**Finding the biaxial strain in the (100) plane at which Al2In2Sb3As (Pmm2) attains a chosen band gap**

I sought the biaxial strain in the (100) plane at which the band gap of Al2In2Sb3As (Pmm2) reaches 0.401 eV within 0.002 eV, using PBEsol calculations in Quantum ESPRESSO 7.5. Calculations can be carried out only at the following settings: -1.6, -0.8, 0 and +0.8 %.

The initial calculation at 0 % resulted in 0.308 eV. The result is too low, but one point cannot show the direction of change, so I added a run at +0.8 %. This gave 0.173 eV.

A straight line through the last two runs reaches the target at about -0.55 %. The nearest available setting is -0.8 %, which gave 0.401 eV. This lies within the tolerance around the target of 0.401 eV, so I ended the search after three runs.